Which biaxial strain in the (0001) plane gives CaAgGe (P-62m) the wanted volume per atom

The question is at which biaxial strain in the (0001) plane the volume per atom of CaAgGe (P-62m) reaches 22.01 Å³, within 0.01 Å³. I answered it with SevenNet-l3i5 calculations in SevenNet. The setup allows runs at 0, +0.5, +1 and +1.5 % and at no other settings.

At +1 %, the first run gives 22.18 Å³.

The value so far is too high. Since stretching a crystal usually gives it more volume, the next run was +0.5 %, which gave 22.10 Å³.

A straight line through the last two runs reaches the target at about -0.06 %. The nearest available setting is 0 %, which gives 22.01 Å³.

This lies within the tolerance of the target, which ends the search.

The runs above, in the order they were done:

| strain (%) | volume per atom (Å³) |
|---|---|
| 1 | 22.18 |
| 0.5 | 22.10 |
| 0 | 22.01 |